### How I picked one of the crystals that contain gallium for its bulk modulus

To find which of 12 crystals that contain gallium reaches a bulk modulus of 35.69 GPa (within 6.00 GPa), I ran r2SCAN+rVV10 in VASP on one candidate after another. Earlier calculations give the volume per atom of each candidate, listed in the table below.

| candidate | structure | volume per atom (Å³) |
|---|---|---|
| GaTlSe2 | I4/mcm | 25.910 |
| GaN | zinc blende | 11.365 |
| AlGaSbP | Pmm2 | 24.298 |
| Ba2ScGaO4F2 | I4/mmm | 13.529 |
| GaB5N6 | P-62m | 9.515 |
| Sc2GaInN4 | Cmmm | 11.263 |
| Ga3AsP2 | P3m1 | 20.882 |
| AlGa2SbP2 | P3m1 | 22.802 |
| AlGaBiP | Pmm2 | 25.359 |
| AlGa2SbAs2 | P3m1 | 24.555 |
| YAlGa2N4 | P2/m | 10.515 |
| GaInN2 | R-3m | 10.965 |

For crystals that contain gallium, earlier results show that those with a larger volume per atom mostly have a lower bulk modulus, so I used that to guide the choice.

1. First I calculated Ba2ScGaO4F2 and got 137.04 GPa.
2. This is too high, so a crystal with a larger volume per atom is next: AlGaSbP, with 24.298 Å³. It gives 70.02 GPa.
3. Since the value is too high, the next choice is GaTlSe2, whose volume per atom is larger at 25.910 Å³. The result is 34.82 GPa.

This is the one, and the search ends here.